For B2PN (P3m1), a volume per atom of 8.868 Å³ is wanted, within 0.200 Å³. The share of P replaced by Sb that gives it is found from PBE calculations in CP2K 2026.2. Only the settings 0, 33.3, 66.7 and 100 % are available for runs.

A first run at 100 % gives 12.388 Å³. Too high a value was returned by the first run. That run had been made at an extreme setting. For this reason the remaining candidates all lie on one side, and 33.3 % is taken next. The result is 9.869 Å³.

A straight line through the last two runs reaches the target at about 7 %. The nearest available setting is 0 %. It gives 8.859 Å³. This lies within the tolerance of the target. The search is finished after three runs.